Our target is a band gap of 2.129 eV for Si3Ge (R3m), within 0.050 eV, and the setting to vary is the thickness of a hydrogen-capped film with (11-20) faces. Each run is a PW91 calculation in VASP. The structures used here come from an earlier relaxation with PBEsol, a different method from the one used for the values. The calculations can only be run at a fixed set of settings, however: 3.9, 5.8, 7.8 and 9.7 Å.

The opening run is made at 5.8 Å and returns 1.494 eV. This is below the target, but one run alone cannot say in which direction to move. A second run at 7.8 Å gives 1.204 eV. Since the result moved the wrong way, 3.9 Å, on the opposite side, comes next, with 2.139 eV. This falls within the tolerance of the target, and the search ends after three runs.

Below, the runs are listed one by one, in the same order as they were performed.

```json
[
  {"thickness (Å)": 5.8, "band gap (eV)": 1.494},
  {"thickness (Å)": 7.8, "band gap (eV)": 1.204},
  {"thickness (Å)": 3.9, "band gap (eV)": 2.139}
]
```